### Finding the strain along [1-100] under uniaxial stress that gives Ti (P6/mmm) the wanted volume per atom

Goal: find the strain along [1-100] under uniaxial stress at which Ti (P6/mmm) has a volume per atom of 17.25 Å³, give or take 0.02 Å³. Method: r2SCAN in VASP. Calculations were possible at -2.4, -1.2, 0, +1.2 and +2.4 %, and at no other settings.

The first calculation, at 0 %, gives 17.03 Å³. Stretching a crystal usually gives it more volume. Given that the value is too low, +1.2 % is the sensible next setting, and it gives 17.14 Å³. Drawing a straight line through the last two results puts the target near +2.4 %. I ran the nearest setting, +2.4 %, and got 17.25 Å³. This one is inside the tolerance, and the search ends with three runs.

All runs described above are collected in the table below, in run order.

```
strain (%)  volume per atom (Å³)
0                          17.03
1.2                        17.14
2.4                        17.25
```